**Finding the biaxial strain in the (001) plane that gives TbRhSi3 (I4mm) a wanted density**

We determine the biaxial strain in the (001) plane for which the density of TbRhSi3 (I4mm) equals 6.838 g/cm³ within 0.010 g/cm³, and we do so by running PBE calculations in VASP. For this question, the available settings are -1.5, -0.75, 0, +0.75 and +1.5 %, and we cannot compute any values in between.

At 0 %, our first run yields 6.708 g/cm³.

So far the result is too low. We know that stretching a crystal usually lowers its density. This points to -1.5 %, which yields 6.838 g/cm³.

The result falls within the tolerance, so no further run is needed.